Search for a specified maximum atomic spin moment among crystals that contain manganese

Calculations with LDA in CP2K 2026.2 are used to search 11 crystals that contain manganese for a maximum atomic spin moment of 4.10 μB, within 0.10 μB. One candidate is calculated at a time.

For each candidate, the volume per atom is already known from previous calculations and is listed below.

```
candidate              volume per atom (Å³)
MnFe3N (Pm-3m)                         10.3
Mn3Ge (Cu3Au type)                     11.2
MnB (Pnma)                              7.9
MnNiSb (half-Heusler)                  16.0
CsMn2P2 (I4/mmm)                       19.8
MnSe (R-3m)                            18.1
CaMgMn2Bi4 (Pmm2)                      24.8
MnCo (CsCl type)                       10.8
MnSe (NiAs type)                       17.3
MnZn3 (Cu3Au type)                     12.6
MnZnS2 (R3m)                           19.5
```

Among crystals that contain manganese, a larger volume per atom has in earlier results mostly gone with a larger maximum atomic spin moment. The choice of candidates is guided accordingly. A first calculation, for MnCo, gives 2.85 μB. The result lies below the target, so MnSe (NiAs type) is taken next because of its larger volume per atom of 17.3 Å³. It gives 4.14 μB. This crystal meets the target of 4.10 μB within the tolerance and is the one sought.